Which of 10 crystals that contain iron has a maximum atomic spin moment of 3.28 μB, within 0.10 μB? The maximum atomic spin moment is calculated for one candidate at a time with revPBE in GPAW 26.7.0. Earlier calculations provide the volume per atom of every candidate. The table shows them.

```
candidate           volume per atom (Å³)
Rb2KFeF6 (Fm-3m)                  19.378
AlFe2Mo (Heusler)                 12.718
FePt3 (Cu3Au type)                15.165
FeCo (CsCl type)                  11.830
InFeCo2 (Heusler)                 13.630
FeAuSe2 (R3m)                     24.992
AlFe (CsCl type)                  12.174
AlFeCo2 (Heusler)                 11.854
GaFe3 (Cu3Au type)                12.598
CdFeCo2 (Heusler)                 13.558
```

The candidates are crystals that contain iron. In earlier results for such crystals, a larger volume per atom mostly went with a larger maximum atomic spin moment. This rule guides the search.

The search starts with AlFe. The result is 0.76 μB.

The value is too low. So the next pick is Rb2KFeF6, whose volume per atom is larger, at 19.378 Å³. It gives 4.15 μB.

This is above the target. A candidate with a smaller volume per atom is needed, and FePt3 (15.165 Å³) is chosen. It gives 3.25 μB.

This is the crystal sought. The search took three runs.